Which share of Cd replaced by Zn gives LiCdAs (half-Heusler) the wanted longitudinal speed of sound

Here I determine the share of Cd replaced by Zn at which LiCdAs (half-Heusler) reaches a longitudinal speed of sound of 4.9 km/s, within 0.1 km/s, by calculation with PBE in GPAW. The settings available to me are 25, 50, 75 and 100 %, and nothing in between.

A first run at 50 % yields 4.4 km/s. The value is below the target. To learn which direction raises it, I run a second point at 100 % and get 4.9 km/s. That is close enough to the target of 4.9 km/s, and I stop.